Calculations with PBEsol, run in VASP 6.6.1, are used to locate the share of Nb replaced by Ta at which the volume per atom of Nb (bcc) comes to 17.576 Å³, with a tolerance of 0.010 Å³. Calculations are available at 0, 16.7, 50, 83.3 and 100 % and at no other settings.

A first calculation is made at 0 % and returns 17.446 Å³. Since the first run sat at a limit of the range and undershot, the remaining candidates all lie on one side. Of these, 16.7 % comes next, with a result of 17.495 Å³. The linear estimate from the last two runs is about 44 %, and the nearest available setting, 50 %, yields 17.573 Å³. That is close enough to the target of 17.576 Å³, so no further run is needed.